# Band gap across crystals of two elements and the search for a target value

Among 10 crystals of two elements, I looked for one with a band gap of 2.63 eV to within 0.20 eV. The calculations were done with r2SCAN in the unnamed code, one candidate at a time.

We already know the mean atomic mass of all the candidates. They are listed here:

<table>
<tr><th>candidate</th><th>structure</th><th>mean atomic mass (u)</th></tr>
<tr><td>Al2O3</td><td>Cmcm</td><td>20.39</td></tr>
<tr><td>SiS3</td><td>Cu3Au type</td><td>31.07</td></tr>
<tr><td>MnSe</td><td>rock salt</td><td>66.95</td></tr>
<tr><td>TiO2</td><td>C2/m</td><td>26.62</td></tr>
<tr><td>BN</td><td>Cmm2</td><td>12.41</td></tr>
<tr><td>CdRu2</td><td>cubic Laves</td><td>104.85</td></tr>
<tr><td>SiO2</td><td>P6_522</td><td>20.03</td></tr>
<tr><td>WGe2</td><td>Fm-3m</td><td>109.70</td></tr>
<tr><td>MgBr2</td><td>CdI2 type</td><td>61.37</td></tr>
<tr><td>Zr2B</td><td>Pnnm</td><td>64.42</td></tr>
</table>

In earlier results for crystals of two elements, the ones with a higher mean atomic mass were mostly the ones whose band gap was smaller, and that guided the order of the search.

I started with Al2O3, which gave 5.58 eV.

The value is too high, so the next choice was MgBr2, whose mean atomic mass is higher at 61.37 u. It came out at 5.11 eV.

The result lies above the target. The next candidate was WGe2, with a higher mean atomic mass of 109.70 u, and it gave 0.00 eV.

The result lies below the target. The next candidate was MnSe, with a lower mean atomic mass of 66.95 u, and it gave 0.00 eV.

That is too low, so the next candidate has a lower mean atomic mass: Zr2B, with 64.42 u. It gave 0.00 eV.

To answer your question: we did not find a match. The rule guiding the search, together with what we have computed, puts the mean atomic mass of the wanted crystal somewhere from 61.37 u to 64.42 u. None of the candidates we have not yet tried lies in that window. The nearest result was that of MgBr2, with 5.11 eV.